Which biaxial strain in the (100) plane brings the longitudinal speed of sound of AlB3N4 (P-4m2) to 13.95 km/s, within 0.02 km/s? Calculations with PBEsol in Quantum ESPRESSO 7.5 can answer this. Please keep in mind that only -2.25, -1.5, -0.75 and 0 % can be computed. Intermediate settings are not accessible.

At 0 %, the calculation gives 13.73 km/s. An extreme setting was used first, and the value it produced is too low. The remaining options are all on one side, so the next run is at -1.5 %, with the result 13.96 km/s. The result is within the tolerance, which ends the search after two runs.